Si4Ge (Cm): the share of Ge replaced by C that gives a chosen lattice parameter b

At which share of Ge replaced by C does the lattice parameter b of Si4Ge (Cm) reach 3.921 Å, within 0.020 Å? Calculations with PBE in GPAW 26.7.0 answer this. Calculations can be done at 0, 25, 50, 75 and 100 % and at no other setting.

The first value, obtained at 75 %, is 3.635 Å.

The result falls short of the target, and a single run gives no direction. A second run at 25 % yields 3.825 Å.

The direction was right, but the step was too short. A run further on, at 0 %, gives 3.910 Å.

The result lies close enough to 3.921 Å, so the search stops after three runs.